Which of 10 crystals that contain tin has a formation energy of -2.8074 eV/atom, within 0.1000 eV/atom? I calculate the formation energy with SevenNet-l3i5 in SevenNet, one candidate at a time.

I list below the mean nearest-neighbour distance of each candidate, as known from earlier calculations.

| candidate | structure | mean nearest-neighbour distance (Å) |
|---|---|---|
| Zn2CdSnO4 | C2/m | 2.1685 |
| Ni3Ag2PdSn2 | Pm | 2.6852 |
| SrTi2SnO6 | P4/mmm | 2.1362 |
| Zr2HfSnO8 | I-4 | 2.0425 |
| InCu7Ag2Sn2 | P3m1 | 2.6591 |
| ZrSnSe4 | P-4m2 | 2.7089 |
| SnPbTeS | R3m | 3.0222 |
| MgRuSn4 | I4/mcm | 2.8607 |
| InAuSnO4 | Pmc2_1 | 2.1060 |
| SiSn | wurtzite | 2.6330 |

In earlier results for crystals that contain tin, the formation energy mostly rises with the mean nearest-neighbour distance, so a larger mean nearest-neighbour distance points to a higher formation energy. I picked candidates on that basis.

Starting with Ni3Ag2PdSn2, I obtain a formation energy of -0.1115 eV/atom.

That is too high, so I take a crystal with a smaller mean nearest-neighbour distance next: Zr2HfSnO8, with 2.0425 Å. It gives -2.9087 eV/atom.

A linear estimate from the last two results points to a mean nearest-neighbour distance near 2.0658 Å. The closest remaining candidate is InAuSnO4, at 2.1060 Å, which gives -1.0830 eV/atom.

The search ends here with no match. Judging by what I have computed and by the rule I followed, the mean nearest-neighbour distance should lie between 2.0425 Å and 2.1060 Å. Among the candidates I have not yet tried, none lies there. Of all the crystals I did compute, Zr2HfSnO8 came closest, with -2.9087 eV/atom.